**Screening crystals of space group P3m1 for a target shear modulus**

One by one, 12 crystals of space group P3m1 can be calculated with PET-MAD-S 1.6 in UPET 0.3.1. The question is which of them has a shear modulus of 58 GPa, within 4 GPa.

Earlier calculations give the volume per atom of each candidate, as listed below.

| candidate | volume per atom (Å³) |
|---|---|
| Mg3Zn3Te5Se | 30.02 |
| VWSi2C4 | 11.17 |
| Hg4TeS3 | 28.31 |
| InAuSe2 | 28.08 |
| AlIn5P6 | 24.82 |
| HfNbW4C6 | 10.84 |
| GaIn2As3 | 26.59 |
| HfSi2C3 | 12.16 |
| MgZnSe2 | 24.55 |
| CdHg2Te2S | 32.05 |
| Zn2Cd3HgS6 | 23.51 |
| Mg3Te2Se | 31.13 |

Within crystals of space group P3m1, earlier results link a larger volume per atom to a lower shear modulus in most cases. That link steers the choice. The first candidate is Mg3Zn3Te5Se, with a shear modulus of 18 GPa. The result is too low. Aiming higher, we pick a candidate with a smaller volume per atom, namely Zn2Cd3HgS6 with 23.51 Å³, and obtain 18 GPa. The value is below the target, so the next choice is HfSi2C3, with a smaller volume per atom of 12.16 Å³, and it gives 75 GPa. With a target of 58 GPa, the search comes up empty. Judging by the results and the rule that shaped the search, a suitable crystal would need a volume per atom between 12.16 Å³ and 23.51 Å³. Among the candidates not yet tried, none lies in that band. The nearest result remains that of HfSi2C3, at 75 GPa.